Locating the biaxial strain in the (110) plane that yields a desired mean nearest-neighbour distance for Sr2ZrSnO6 (P4/m)

At which biaxial strain in the (110) plane does the mean nearest-neighbour distance of Sr2ZrSnO6 (P4/m) reach 2.171 Å, within 0.001 Å? We answer this with rigid-ion Morse calculations in LAMMPS 22 Jul 2025. No setting other than -1, -0.5, 0, +0.5 and +1 % can be sampled.

Starting from 0 %, the calculation gives 2.178 Å. -1 % is chosen next because the value is too high and stretching a crystal usually moves its atoms apart. This run gives 2.163 Å.

A straight line through the last two runs reaches the target at about -0.47 %. The nearest available setting, -0.5 %, gives 2.171 Å. The result is close enough to the target of 2.171 Å, so no further runs are needed.